The density of Mg3Zn2O5 (R-3m) depends on the share of Zn replaced by Cd. We look for the share of Zn replaced by Cd at which it equals 5.42 g/cm³, within 0.04 g/cm³. All runs use PBE in GPAW. The allowed settings are 0, 25, 50, 75 and 100 %, and no others.

We begin at 25 %. The result is 5.01 g/cm³. The result is below the target. To learn which way the value moves, we run at 0 %. This gives 4.80 g/cm³. A straight line through the last two runs reaches the target at about 74 %. The nearest available setting is 75 %. It gives 5.42 g/cm³. The tolerance is met. The search took three runs.